A wanted volume per atom for Ba2HfTe4 (I4/mmm), reached by changing the biaxial strain in the (001) plane

At which biaxial strain in the (001) plane does the volume per atom of Ba2HfTe4 (I4/mmm) come to 40.2 Å³? The tolerance is 0.1 Å³. Runs are done with PET-OMat-S in UPET 0.3.1. The available settings are 0, +0.8, +1.6 and +2.4 %. No others can be run.

Starting point: +1.6 %. Result: 39.8 Å³. The result is too low. From physics, stretching a crystal usually gives it more volume. That points to +2.4 % as the next setting. +2.4 % gives 40.2 Å³. This is close enough. The search is complete after two runs.